# Setting the lattice parameter a of Ge3PbTe4 (R3m) by adjusting the pressure

At what pressure does Ge3PbTe4 (R3m) reach a lattice parameter a of 8.457 Å, to within 0.006 Å? Calculations with HSE06 in VASP answer this. Any answer must be taken from the settings that can actually be run, which are 0, 1, 2 and 3 GPa.

At 0 GPa, the first value obtained is 8.574 Å.

The current value is too high. It is known that pressure usually shortens the lattice parameters, so 2 GPa is the sensible next step. The run at 2 GPa gives 8.491 Å.

On a straight line through the two most recent points, the target would be met at about 2.8 GPa. The closest available setting, 3 GPa, gives 8.453 Å.

The result lies within the tolerance, which ends the search after three runs.